Finding the thickness of a film with (110) faces at which AlAs (zinc blende) reaches a set mean nearest-neighbour distance

For AlAs (zinc blende), the thickness of a film with (110) faces is sought that brings the mean nearest-neighbour distance to 2.4108 Å, within 0.0020 Å, using PBE+D3(BJ) calculations in GPAW. Calculations are available only at 4.1, 10.1, 16.2 and 22.3 Å.

Run one, at 16.2 Å: 2.4477 Å. One run cannot show the direction for a value above the target. A run at 22.3 Å is added and gives 2.4493 Å. The direction was wrong. At 10.1 Å, on the other side, the value is 2.4448 Å. That moved toward the target but fell short, so the search continues to 4.1 Å, which gives 2.4103 Å. The value falls within the tolerance, and no further runs are needed.